**The pressure at which Tc (hcp) reaches a chosen lattice parameter c**

The task is to find the pressure at which the lattice parameter c of Tc (hcp) reaches 4.31 Å, within 0.01 Å. We answer it with PBEsol calculations in ABINIT. Here the available settings are 0, 5, 10 and 20 GPa, and results exist for no others.

The first run, at 0 GPa, gives 4.36 Å.

As the value we have is too high, we use the fact that pressure usually shortens the lattice parameters to decide where to go next. This points to 10 GPa, for which the calculation gives 4.31 Å.

This is within the tolerance, so the search ends here after two runs.